TiMoN2O2 (C2/m): reaching a target in-plane stress by varying the biaxial strain in the (010) plane

The question here is at which biaxial strain in the (010) plane the in-plane stress of TiMoN2O2 (C2/m) reaches -1.35 GPa, within 0.30 GPa. Calculations with PET-OMat-S in UPET answer it. Keep in mind that we can only run the calculations at -1, -0.5, +0.5 and +1 %, so the answer has to be one of those settings.

At +0.5 %, the starting point, the result is 1.33 GPa.
The current result is too high, and more stretching needs more tensile stress. Putting those two together, the next setting to try was -0.5 %. It gave -1.39 GPa.
This result is within the tolerance, which ends the search.